We want the density of states near the Fermi level of WB (I4_1/amd) to come to 0.36 states/eV per atom, within 0.01 states/eV per atom, and ask which share of B replaced by P achieves this. The answer comes from PBE calculations in CP2K. Only the settings 0, 6.25, 12.5 and 25 % are open to calculation, and no values in between can be tried.

The first run, at 25 %, gives 0.40 states/eV per atom.

Starting at an end of the range gave a value that was too high. That leaves a single direction to search in, and the next choice is 6.25 %. It yields 0.34 states/eV per atom.

The last two points, joined by a straight line, reach the target at about 12.5 %. At 12.5 %, the nearest setting, the result is 0.37 states/eV per atom.

The search is finished, since this value is close enough to 0.36 states/eV per atom. It took three runs.